### Setting the density of BaCaHf2O6 (I-42m) by varying the pressure

At which pressure does the density of BaCaHf2O6 (I-42m) reach 7.74 g/cm³, within 0.01 g/cm³? Calculations with PBEsol in the unnamed plane-wave code answer this. Runs can only be done at 0, 1.5, 3 and 4.5 GPa. Nothing in between is available.

Starting at 4.5 GPa, the calculation returns 7.95 g/cm³.

The value so far is too high. Since pressure raises the density, the next run moves to 1.5 GPa, which gives 7.81 g/cm³.

A straight line through the two latest runs crosses the target at about 0.0 GPa. The run at 0 GPa, nearest to this, gives 7.74 g/cm³.

The target of 7.74 g/cm³ is met within the tolerance, and the search finishes after three runs.